## Target longitudinal speed of sound within crystals that contain aluminium: candidate search

Sought is the crystal among 10 crystals that contain aluminium with a longitudinal speed of sound of 7.277 km/s, within 0.200 km/s. The longitudinal speed of sound is calculated one candidate at a time with PBEsol in VASP.

Earlier calculations give the following values of volume per atom for the candidates.

| candidate | volume per atom (Å³) |
|---|---|
| AlInCu2Te4 (I-4) | 28.229 |
| Zn2AlCuS4 (I-42m) | 18.663 |
| GaAlN2 (I-42d) | 10.914 |
| AlIn5As4P2 (Pmm2) | 26.261 |
| ScAl2N3 (P3m1) | 11.667 |
| Y2AlInN4 (R3m) | 12.383 |
| Al2GaIn2As5 (R3m) | 24.932 |
| NbAlNi2 (Heusler) | 12.990 |
| YAl2GaN4 (P-42m) | 12.378 |
| YAl2GaN4 (Cm) | 12.428 |

Among crystals that contain aluminium, a larger volume per atom has mostly been found together with a lower longitudinal speed of sound in earlier calculations, and the search is guided accordingly. First, AlIn5As4P2 is calculated. Its longitudinal speed of sound is 4.494 km/s. Too low. A smaller volume per atom is chosen next, that of NbAlNi2 (12.990 Å³), which yields 6.023 km/s. This is too low, so a crystal with a smaller volume per atom is taken next: GaAlN2, with 10.914 Å³. It gives 8.520 km/s. A straight line through the last two results puts the target at a volume per atom of about 11.947 Å³. ScAl2N3 comes nearest among those left (11.667 Å³) and gives 8.782 km/s. ScAl2N3 does not follow the rule of thumb, as its result moved away from the target. The volume per atom thus does not account for everything, and the search is continued. Since the value is too high, YAl2GaN4 (Cm) is calculated next for its larger volume per atom of 12.428 Å³. The result is 7.260 km/s. With five runs made in total, this crystal is identified as the one sought.